## Finding a crystal with a target formation energy among crystals of space group P-42_1c

Which of 11 crystals of space group P-42_1c has a formation energy of -0.93 eV/atom, within 0.04 eV/atom? We answer this by calculating the formation energy with PBEsol in GPAW 26.7.0, one candidate after the other.

Earlier calculations have already provided the mean nearest-neighbour distance of these candidates. They are listed here.

| candidate | mean nearest-neighbour distance (Å) |
|---|---|
| Na3PS4 | 2.350 |
| Na3AsSe4 | 2.583 |
| Sc4Te | 2.864 |
| In4Te | 3.010 |
| Na3AsS4 | 2.439 |
| In4S | 2.873 |
| Ga4Te | 2.706 |
| In4Se | 2.985 |
| Bi2O3 | 2.130 |
| Pd4Se | 2.458 |
| Na3PSe4 | 2.499 |

For crystals of space group P-42_1c, earlier results suggest that the formation energy is mostly higher when the mean nearest-neighbour distance is larger. The choice of candidates follows this trend.

1. The first candidate is In4Te, and its formation energy comes out as 0.00 eV/atom.
2. Too high, so we choose a smaller mean nearest-neighbour distance. The next candidate is Na3AsS4 (2.439 Å), which gives -0.78 eV/atom.
3. A straight line through the last two results puts the target at a mean nearest-neighbour distance of about 2.329 Å. Of the candidates left, Na3PS4 comes nearest (2.350 Å), and it gives -0.91 eV/atom.

Its result is within the tolerance, so the search stops here with this crystal as the answer.